## Search over thickness of a film with (100) faces for the target minimum direct gap of Cs2PdI6 (I4/mmm)

The goal is the thickness of a film with (100) faces that brings the minimum direct gap of Cs2PdI6 (I4/mmm) to 1.07 eV, with a tolerance of 0.02 eV. The runs use r2SCAN in VASP 6.6.1. For this question, the workflow performs runs at 4.4, 8.9, 13.3 and 17.7 Å and at no intermediate setting.

Starting at 13.3 Å, the calculation gives 0.72 eV. The first result falls short of the target, but one point does not fix the direction. A run at 4.4 Å gives 1.13 eV.

With the target bracketed by 4.4 Å and 13.3 Å, the next setting is 8.9 Å, which gives 1.06 eV. This lies within the tolerance of the target, so the search ends here.